This page tracks a search for the strain along [100] under uniaxial stress that brings the uniaxial stress of SnSiO4 (Cmmm) to −3.2 GPa within 0.4 GPa, with each run done in MACE at the MACE-MPA-0 level. Because runs can only be done at -1, -0.5, +0.5 and +1 %, the question has to be settled at one of these settings.

Starting from −0.5 %, the result is −1.9 GPa.
Our current value is too high. Physics points the way here: more stretching needs more tensile stress. Following that, we moved to −1 % and obtained −3.9 GPa.
We have to stop here without a match. The settings −1 % and −0.5 % sit next to each other, and their results bracket the target of −3.2 GPa, but both miss it by more than the tolerance allows. The better one is −1 %, at −3.9 GPa, and a straight line between them crosses the target near −0.83 %.